Selecting by Drude plasma energy from a set of elemental crystals

We look for a crystal with a Drude plasma energy of 6.55 eV, give or take 0.20 eV, among 14 elemental crystals. The calculations use LDA in VASP 6.6.1 and are done for one candidate at a time.

Before the search, we gather the Fermi velocity of each candidate from earlier calculations into a table.

```
candidate  structure  mean Fermi velocity (×10⁵ m/s)
In               hcp                            14.3
W                bcc                             8.4
Fe               hcp                             3.9
Mo               bcc                             8.2
Ag               fcc                            14.4
Ti            P6/mmm                             2.4
Rh               fcc                             6.5
Fe               bcc                             4.3
Cu               fcc                            11.2
Ni               fcc                             2.8
Ti               bcc                             3.3
Cr               bcc                             5.6
V                bcc                             4.2
Ta               bcc                             6.3
```

For elemental crystals, earlier results suggest that the Drude plasma energy tends to be higher when the Fermi velocity is higher. We let this guide the search. Starting with Fe (bcc), we find a Drude plasma energy of 7.48 eV. The result is above the target. The next candidate should have a lower Fermi velocity, so we take Ti (P6/mmm) (2.4 ×10⁵ m/s) and obtain 3.64 eV. The linear estimate from the last two results is a Fermi velocity of about 3.8 ×10⁵ m/s. We take Fe (hcp), whose Fermi velocity of 3.9 ×10⁵ m/s is nearest, and obtain 7.25 eV. A straight line through the last two results puts the target at a Fermi velocity of about 3.6 ×10⁵ m/s. Of the remaining crystals, Ti (bcc) comes nearest (3.3 ×10⁵ m/s), and it gives 6.43 eV. We have found the crystal we were looking for, which ends the search.